The question addressed was at what biaxial strain in the (0001) plane the density of ZrHfSeC (R3m) would be 8.863 g/cm³, with a tolerance of 0.030 g/cm³. It was answered by a series of SevenNet-0 calculations in SevenNet 0.13.0. The calculations were restricted to -2.4, -1.2, 0, +1.2 and +2.4 %, and no other settings were available.

The search began at 0 %, where the result was 9.138 g/cm³. The current value was too high, and because stretching a crystal usually lowers its density, the search turned to the side this implied. At +1.2 % the result was 8.992 g/cm³. A linear estimate from the last two runs placed the target near +2.3 %. The run was made at the closest available setting, +2.4 %, and gave 8.851 g/cm³. The value was within the tolerance, so the search concluded after three runs.